**Target Debye temperature: a search over crystals of space group P4/mmm that contain palladium**

Target: a Debye temperature of 145.8 K, within 8.0 K, among 10 crystals of space group P4/mmm that contain palladium. Candidates are computed one by one using PET-OMat-S in UPET 0.3.1. Each candidate with its known mean atomic mass:

\begin{tabular}{lr}
\hline
candidate & mean atomic mass (u) \\
\hline
Hg2Pd & 169.20 \\
AuPd2Sn & 132.13 \\
Fe2CoPd & 69.26 \\
Mn5Co4Pd & 61.68 \\
PdPt & 150.75 \\
CoPdSi2 & 55.38 \\
CoPdSi4 & 46.28 \\
Ni3Pd & 70.62 \\
AgPd2Sn & 109.86 \\
CuPd2Sn & 98.77 \\
\hline
\end{tabular}

Earlier results show that, for crystals of space group P4/mmm that contain palladium, the Debye temperature is mostly lower when the mean atomic mass is higher. This guides which candidate comes next.

Starting with CoPdSi2, the Debye temperature comes out as 262.4 K.

Above the target, hence AgPd2Sn next, whose mean atomic mass of 109.86 u is higher. Result: 227.2 K.

Too high. Next is PdPt, with the higher mean atomic mass of 150.75 u, giving 224.6 K.

Since the value is too high, we pick Hg2Pd with its higher mean atomic mass (169.20 u) and obtain 150.8 K.

That is within tolerance. This crystal is the one looked for, and the search ends.